Calculations with PBEsol in Quantum ESPRESSO 7.5 determine which biaxial strain in the (0001) plane brings the density of SiGe3 (P3m1) to 5.004 g/cm³, within 0.020 g/cm³. The available settings are restricted to -4.5, -3, -1.5 and 0 %.

Run 1 is made at −3 %. Result: 4.888 g/cm³.

With the result too low, the search turns to the side indicated by physics: stretching a crystal usually lowers its density. Accordingly, −4.5 % is run next and returns 5.010 g/cm³.

This meets the target of 5.004 g/cm³ within the tolerance, and the search is complete after two runs.